Using GPAW 26.7.0 with HSE06@PBE, we change the pressure for MgZnO2 (R3m) until its band gap lies within 0.03 eV of 3.55 eV. The calculations use structures relaxed previously with PBE. No setting other than 0, 3, 6 and 12 GPa can be run.

A first calculation at 3 GPa yields 3.42 eV.

Since one run cannot tell which way raises the value, the next run is at 6 GPa, giving 3.49 eV.

Right direction, too small a step. The next run is further on, at 12 GPa, and gives 3.63 eV.

The target 3.55 eV is bracketed by the neighbouring settings 6 GPa and 12 GPa, but neither result is close enough, so the search stops without a hit. 6 GPa is closest at 3.49 eV. Interpolating linearly yields about 8.6 GPa.